For BaSe (rock salt), the band gap depends on biaxial strain in the (001) plane. The aim is a value of 1.760 eV, within 0.010 eV. The calculations are done with PBEsol in GPAW. The settings at which a calculation may be performed are restricted to -2, -1, 0, +1 and +2 %.

The search begins at +2 %. There the value is 1.780 eV. The first run used a setting at one end of the range. Its result was too high. Only settings on one side remain. The next run uses 0 %. It gives 1.778 eV. Progress, but not enough. The next run goes further, to −1 %. The result is 1.727 eV. The available settings cannot reach 1.760 eV. The target lies between the results of the neighbours −1 % and 0 %. Each result is outside the tolerance. The nearer one belongs to 0 %: 1.778 eV. On a straight line, the target would be reached at about −0.4 %.